**Tuning the ionisation energy of WSe2 (single layer) by biaxial strain in its plane**

The aim here is to find the biaxial strain in its plane at which WSe2 (single layer) has an ionisation energy of 5.10 eV, to within 0.01 eV. The runs were done with PBE in CP2K 2026.2. Calculations are available only at the following settings: 0, +1, +2 and +4 %.

A first calculation at 0 % yields 5.05 eV. The first run sat at one end of the available settings and its value came out too low. That leaves only the settings on one side, so the next run uses +2 %, which gives 5.15 eV.

A straight-line estimate through the last two runs lands at about +1.0 %. Since +1 % is the nearest available setting, that was run next, giving 5.10 eV. This is within the tolerance of the target, so the search stops here after three runs.

The runs described in this entry are summarised below, in the order in which they were run.

```
strain (%)  ionisation energy (eV)
0                             5.05
2                             5.15
1                             5.10
```